# The biaxial strain in the (0001) plane that gives WMoN2 (P6_3/mmc) a chosen density

We seek the biaxial strain in the (0001) plane for which the density of WMoN2 (P6_3/mmc) equals 12.45 g/cm³ within 0.05 g/cm³. The calculations are done with r2SCAN using VASP. The set of possible settings was limited to -1.5, 0, +1.5 and +3 %.

At 0 %, the calculation yields 12.62 g/cm³. The value obtained so far is too high. Since stretching a crystal usually lowers its density, the search moves to +3 %. This run gives 12.10 g/cm³. The last two runs suggest, on a straight line, a setting of about +1.0 %. The closest available choice is +1.5 %, which gives 12.35 g/cm³. Neither 0 % nor +1.5 % gives a result within the tolerance. Their results lie on opposite sides of the target of 12.45 g/cm³. The closest value is 12.35 g/cm³, from +1.5 %. Linear interpolation between them gives approximately +0.9 %.